This entry records a search among 12 crystals of 5 elements for one with a formation energy of −0.80 eV/atom, to within 0.10 eV/atom. Candidates are calculated one after another using PBEsol in GPAW. From previous calculations, the following values of the mean nearest-neighbour distance are known for the candidates.

```
candidate,mean nearest-neighbour distance (Å)
BaSrTiNbO6 (F-43m),2.16
SiGe2CN4O2 (P1),1.58
ZrHfTiNbO8 (Pmmm),2.02
Ni3PdPt2SiGe2 (Pm),2.36
Y4Hf2TiSnO14 (C2/m),2.07
In2Sn2IBrO6 (Fmmm),2.14
SrHfNbPbO6 (F-43m),2.18
Rb2Ti2Au2PN3 (Fmm2),2.15
Ti4Ta2WMoSi8 (Amm2),2.61
BaNaRePbO6 (F-43m),2.11
Na6AsPSe4S4 (P1),2.45
Ca2Mg2ScHfGe4 (Amm2),2.72
```

The choice is guided by a trend seen in earlier results for crystals of 5 elements: where the mean nearest-neighbour distance is larger, the formation energy is mostly higher as well. The search began with ZrHfTiNbO8. Its formation energy came out as −3.13 eV/atom. As the value is too low, the search moved to a larger mean nearest-neighbour distance, choosing Ti4Ta2WMoSi8 (2.61 Å). The calculation gave −0.43 eV/atom. A linear estimate from the last two results placed the target at a mean nearest-neighbour distance of about 2.53 Å. The nearest candidate left was Na6AsPSe4S4 (2.45 Å), which gave −0.78 eV/atom. The result matches the target of −0.80 eV/atom, so this is the crystal that was looked for. The search took three runs.